Here there are 11 crystals of three elements, and the goal is the one whose maximum zone-centre phonon frequency without LO shift comes to 273 cm⁻¹, within 20 cm⁻¹. Each candidate is calculated separately with PBE, using Quantum ESPRESSO. To start with, this is the volume per atom of each candidate from earlier calculations:

\begin{tabular}{lrr}
\hline
candidate & structure & volume per atom (Å³) \\
\hline
CaZrO3 & cubic perovskite & 14.12 \\
Tl3I2Br & P-6m2 & 42.67 \\
Ga3InN4 & Pm & 12.76 \\
TaNbBi2 & Imm2 & 23.25 \\
TiAlC2 & R-3m & 10.02 \\
Fe3HgC & Pm-3m & 12.10 \\
ZrPtSn & half-Heusler & 21.98 \\
MgZnSe2 & P3m1 & 25.18 \\
CuAgCl2 & R3m & 23.14 \\
ScSbO4 & Cmmm & 12.29 \\
CaAlSi & P-6m2 & 22.32 \\
\hline
\end{tabular}

Earlier results for crystals of three elements show that a larger volume per atom mostly goes with a lower maximum zone-centre phonon frequency without LO shift, and we use that to pick the next candidate.

Our first pick is CaAlSi. It comes out at 446 cm⁻¹.

The result is too high, so a crystal with a larger volume per atom comes next: MgZnSe2, with a volume per atom of 25.18 Å³. It gives 283 cm⁻¹.

The result for MgZnSe2 is 283 cm⁻¹, close enough to 273 cm⁻¹, and that took two runs in total.